## Setting the density of Zn6Ni5Au (Pmmm) by biaxial strain in the (100) plane

At which biaxial strain in the (100) plane does the density of Zn6Ni5Au (Pmmm) reach 9.55 g/cm³, within 0.01 g/cm³? Calculations with PBE in the unnamed code are used to find out. Runs can be done only at 0, +1, +2 and +3 %, and at no other settings.

We start at 0 %, which gives 9.57 g/cm³. So far the result is too high, and stretching a crystal usually lowers its density. That points to +2 %, and the run there gives 9.49 g/cm³. The results at 0 % and +2 % bracket the target. A run at +1 %, between them, gives 9.52 g/cm³. The target of 9.55 g/cm³ lies between what 0 % and +1 % give, and those two are neighbours, so no setting remains to try. Neither result is within tolerance. The best available is 0 % with 9.57 g/cm³, and linear interpolation suggests about +0.4 %.